Selecting from crystals of space group F-43m on the basis of Young's modulus

To find which of 13 crystals of space group F-43m reaches a Young's modulus of 313.9 GPa within 10.0 GPa, calculations with PBE in CP2K 2026.2 are made candidate by candidate. For each candidate, earlier calculations give the volume per atom shown in the table.

```
candidate   volume per atom (Å³)
SiGeO4                      19.2
LaYMgOs                     24.2
BaSrZrTiO6                  13.8
CsKGaAgF6                   17.4
GeSnO4                      25.3
TiCO4                       16.7
Y4MgZnSe8                   28.1
TaNbW2                      16.9
MnAlCoSi                    11.1
SiGe5N8                     10.1
TiGeO4                      23.2
SiCO4                       13.6
HfSiO4                      23.1
```

Among crystals of space group F-43m, a larger volume per atom has mostly gone with a lower Young's modulus in earlier results, and this guides the search.

For TiCO4, the first candidate, the result is 94.9 GPa.

With the result below the target, SiGe5N8 is chosen for its smaller volume per atom of 10.1 Å³. It gives 402.5 GPa.

On a straight line through the two latest results, the target lies near a volume per atom of 12.0 Å³. Among the remaining candidates, MnAlCoSi (11.1 Å³) is closest and yields 298.4 GPa.

No crystal was found. According to the guiding rule and the values computed so far, the wanted structure should have a volume per atom between 10.1 Å³ and 11.1 Å³, but no untried candidate has a value in that range. The closest result was the 298.4 GPa obtained for MnAlCoSi.